Finding the strain along [001] under uniaxial stress that gives Ni2SiGe (Pmc2_1) a chosen volume per atom

We want to know at which strain along [001] under uniaxial stress the volume per atom of Ni2SiGe (Pmc2_1) reaches 13.075 Å³, within 0.005 Å³. We answer this with PBE calculations in VASP. Runs are available at 0, +1, +2 and +3 % and at no other settings.

The search opens with a run at 0 %, which gives 12.986 Å³.

The value obtained so far is too low. Since stretching a crystal usually gives it more volume, the next run uses +2 %, which gives 13.073 Å³. That is within the tolerance, and the search stops here, after two runs in total.